**In search of the right strain along [001] under uniaxial stress: the Fermi velocity of VPt (Pmma)**

For VPt (Pmma), I searched for the strain along [001] under uniaxial stress that sets its Fermi velocity to 3.15 ×10⁵ m/s, within 0.01 ×10⁵ m/s, using LAK in VASP 6.6.1. Only the following settings could be computed: 0, +1.5, +3 and +4.5 %.

My first run, at 0 %, gives 3.19 ×10⁵ m/s. At the edge of the available range, the first setting gives a value above the target. The search is thus restricted to one side. Setting +1.5 % is tried next and yields 3.15 ×10⁵ m/s. This falls within the tolerance, and I stopped there.